The question here is which shear strain between [0001] and [1-100] sets the band gap of NaLiNb2O6 (R3) to 3.171 eV, within 0.006 eV, and we answer it with PBE calculations in VASP. The available settings are 0, +0.75, +1.5 and +2.25 %, and no others.

The first run, at +0.75 %, gives 3.215 eV. To find the direction from a value that is too high, we add a run at +2.25 %, which yields 3.155 eV. A linear estimate from the last two runs places the target near +1.85 %. We run at +1.5 %, the closest setting available, and obtain 3.185 eV. The search ends without a match. Between +1.5 % and +2.25 % the results pass 3.171 eV, but neither is close enough. The best of them is +1.5 %, which gives 3.185 eV. Interpolating linearly between the two results gives roughly +1.85 % for the target.